Goal of this workflow: a Young's modulus of 61.62 GPa (within 0.40 GPa) for BaS (rock salt), reached by adjusting the share of S replaced by Se. Each run is a PBE calculation in VASP 6.6.1. You can choose from 0, 25, 50, 75 and 100 %. Other settings cannot be run.

The first run, at 50 %, gives 57.12 GPa. Too low so far. A second run at 0 % will show which direction to take, and it gives 61.47 GPa. This is within the tolerance of the target, so the search stops here.